### A screen of crystals that contain cadmium by density

We looked for a crystal among 8 crystals that contain cadmium whose density is 4.4 g/cm³, with a tolerance of 0.1 g/cm³. Each candidate was calculated in turn with r2SCAN+rVV10 in the unnamed plane-wave code. The table below lists the mean atomic mass of each candidate, which we already know.

```
candidate           mean atomic mass (u)
Mg5CdPb6O12 (I4mm)                  69.5
CdPbS2 (P3m1)                       95.9
CdSiP2 (P3m1)                       50.6
Zn2Cd2SeS3 (P3m1)                   66.3
MgCd5S6 (Cm)                        64.9
ZnCdSeS (P3m1)                      72.2
Hf2Cd (I4/mmm)                     156.5
Be4CdSe2S3 (R3m)                    40.3
```

Among crystals that contain cadmium, earlier results show that a higher density is mostly found where the mean atomic mass is higher. This guided our choice. For Mg5CdPb6O12, our first candidate, we get a density of 6.6 g/cm³. This is too high, so next we tried a crystal with a lower mean atomic mass: Be4CdSe2S3, whose mean atomic mass is 40.3 u. It gives 3.9 g/cm³. Following a straight line through the last two points, the target should be at a mean atomic mass of roughly 45.7 u. CdSiP2 (50.6 u) is the closest remaining candidate, and it gives 3.9 g/cm³. The value is below the target, so we picked MgCd5S6, which has a higher mean atomic mass (64.9 u). Its result is 4.4 g/cm³. This crystal fits the target of 4.4 g/cm³, and the search ends after four runs.